Among 11 crystals of space group P-4m2, the crystal with a bulk modulus of 70 GPa, within 6 GPa, was searched for by calculating candidates individually with PET-OMat-S in UPET. For reference, the previously calculated volume per atom of each candidate is given in the table.

```
candidate   volume per atom (Å³)
SiGeSn2                   29.009
Ca2Pb3Sb3                 29.431
Y2O3                      15.856
CdZnS2                    23.020
Al3CuAs2S2                21.008
Hf2NiPtGe2                18.188
Al2GaTlSb4                32.224
HfTaC2                    14.963
InPtSn                    22.853
MgHgS2                    24.913
Co2Ni3Ru3                 11.974
```

In previous work on crystals of space group P-4m2, crystals with a larger volume per atom were found for the most part to have a lower bulk modulus. This observation informed the order in which candidates were examined. Y2O3 was calculated first, with a bulk modulus of 109 GPa. With the result above the target, the search moved to Al3CuAs2S2, whose volume per atom is larger at 21.008 Å³, and obtained 72 GPa. As the value lies within the tolerance, this is the crystal sought, found after two runs.